## Matching a wanted maximum zone-centre phonon frequency without LO shift within crystals that contain cadmium

The aim is to find which of 14 crystals that contain cadmium has a maximum zone-centre phonon frequency without LO shift of 340.8 cm⁻¹ to within 20.0 cm⁻¹. Candidates are taken one at a time and calculated with MACE-MPA-0 in MACE 0.3.16.

The candidates and their bulk modulus, as known from earlier calculations, are these:

| candidate | bulk modulus (GPa) |
|---|---|
| ZnCdSb2O7 (Imma) | 147 |
| MgCd2N2 (I4/mmm) | 96 |
| Mg2CdAu (Heusler) | 58 |
| MgZn2CdSe4 (Cm) | 48 |
| CdPb6Se7 (R-3m) | 45 |
| ZnCd4O5 (I4/m) | 129 |
| CdS (wurtzite) | 51 |
| ZnCdHgTe3 (Cm) | 37 |
| MgZn4CdS6 (C2) | 65 |
| CdPbO3 (cubic perovskite) | 97 |
| MgZnCd2S4 (P3m1) | 55 |
| Mg2ZnCdO4 (Amm2) | 94 |
| ZnCdSeS (Pmm2) | 52 |
| CdSnTeSe (R3m) | 39 |

Among crystals that contain cadmium, a higher bulk modulus mostly goes with a higher maximum zone-centre phonon frequency without LO shift, according to earlier results. This guided which candidate to try next.

We start with ZnCdHgTe3, which gives 158.6 cm⁻¹. To bring the value up, we take MgZn4CdS6, which has a higher bulk modulus (65 GPa). This gives 330.8 cm⁻¹. This crystal is the one the search was after. Finding it took two runs in total.